Searching films with (100) faces for a given electron affinity

Problem: which of the 13 films with (100) faces has an electron affinity of 4.427 eV, to within 0.100 eV? The electron affinity is calculated with PW91 in SIESTA, one candidate at a time. Before these calculations, the structures were relaxed with PBEsol.

From earlier calculations, the band gaps of the candidates are as follows.

\begin{tabular}{lrrr}
\hline
candidate & crystal structure & film & band gap (eV) \\
\hline
AlGa2P2N(100) & Imm2 & 5.4 Å & 0.2 \\
Ga3SbAs2(100) & C2 & 6.2 Å & 0.3 \\
Sr2ZrHfO6(100) & I4/m & 11.5 Å & 3.9 \\
LaTaSi2O8(100) & I-4m2 & 6.9 Å & 3.2 \\
GaIn4Sb5(100) & Imm2 & 4.6 Å & 1.2 \\
MgZnO2(100) & Pmn2\_1 & 4.9 Å & 2.4 \\
Si3GeSn2(100) & I-4m2 & 6.2 Å, H-capped & 1.1 \\
Si3C(100) & Pmn2\_1 & 6.7 Å & 0.2 \\
ZrO2(100) & Pca2\_1 & 10.5 Å & 3.5 \\
YSc2InN4(100) & I-4m2 & 4.6 Å & 1.1 \\
Ga2O3(100) & C2/m & 6.0 Å & 2.2 \\
SrZrO3(100) & Pnma & 5.8 Å & 3.7 \\
VZn2BAs4(100) & I-4 & 5.3 Å & 0.3 \\
\hline
\end{tabular}

For films with (100) faces, earlier results show the electron affinity is mostly smaller where the band gap is larger. That points the way. The calculation for YSc2InN4(100), taken first, gives 2.283 eV. The result is too low, so a crystal with a smaller band gap comes next: Si3C(100), with a band gap of 0.2 eV. It gives 4.481 eV. That matches the target within the tolerance, and the search is complete after two runs.